### Which share of Se replaced by S gives BiSbTeSe2 (R3m) the volume per atom we want?

I want the volume per atom of BiSbTeSe2 (R3m) to come to 27.732 Å³, within 0.080 Å³, and I search for the share of Se replaced by S that achieves this with PBE+D3(BJ) calculations in VASP 6.6.1. I can only run the calculations at 0, 25, 50, 75 and 100 %, so the answer must be picked from these settings.

The first calculation is at 25 %. It gives 28.506 Å³.

This is too high, and one run does not tell me which way to go. So I make a second run at 75 %, which gives 27.578 Å³.

The runs at 25 % and 75 % lie on either side of the target. I pick 50 % between them and get 27.961 Å³.

The search ends without a match. The target of 27.732 Å³ lies between the results for 50 % and 75 %, which are neighbours, yet both miss the tolerance. I report 75 % as the closest, with 27.578 Å³. Interpolating linearly between the two gives about 65 %.